The aim is to identify which of 13 films with (001) faces has an ionisation energy of 7.2 eV within 0.1 eV. Candidates are calculated one after another with r2SCAN in GPAW 26.7.0. Earlier calculations provide the band gap for each candidate. These values are collected below.

```
candidate    crystal structure    film  band gap (eV)
PtSnSe(001)              P2_13   9.5 Å            0.6
BiPO4(001)                Cmcm  14.4 Å            4.4
SnS2(001)                Fd-3m   7.8 Å            1.4
RbCl(001)            rock salt  10.0 Å            5.5
AgReO4(001)             I4_1/a   8.5 Å            2.2
SrWO4(001)              I4_1/a   5.9 Å            4.9
YVO4(001)               I4_1/a   8.3 Å            3.1
AlN(001)             rock salt   6.1 Å            3.7
NaCl(001)            rock salt   5.6 Å            5.9
LiBr(001)            rock salt  13.8 Å            5.7
YCrO3(001)                Pnma  10.4 Å            1.4
PbSe(001)            rock salt  12.4 Å            1.3
CaC2(001)               I4/mmm   9.5 Å            2.1
```

Earlier results for films with (001) faces show that those with a larger band gap mostly have a higher ionisation energy. This is used to guide the choice of candidates.

As the first candidate, YCrO3(001) is calculated, and its ionisation energy comes out as 4.5 eV. A larger band gap is sought in the next candidate because the last result lies below the target. This leads to NaCl(001), with 5.9 eV, which gives 7.1 eV. With this result inside the tolerance, the crystal is identified as the one sought, after two runs.